To find at which biaxial strain in the (0001) plane the density of NiSb (NiAs type) comes to 9.08 g/cm³, within 0.02 g/cm³, we ran calculations with PBEsol in VASP 6.6.1. Runs are possible at -2, -1, 0, +1 and +2 % and at no other setting.

A first run at +2 % gives 8.70 g/cm³. So far the result is too low. It is known that stretching a crystal usually lowers its density, and this points to +1 % as the next setting. That run gives 8.80 g/cm³. A straight line through the last two runs reaches the target at about −1.8 %. The nearest available setting is −2 %, which gives 9.09 g/cm³. The value falls within the tolerance of the target, which completes the search in three runs.

The table below lists every run described above, in the order in which they were carried out.

| strain (%) | density (g/cm³) |
|---|---|
| 2 | 8.70 |
| 1 | 8.80 |
| −2 | 9.09 |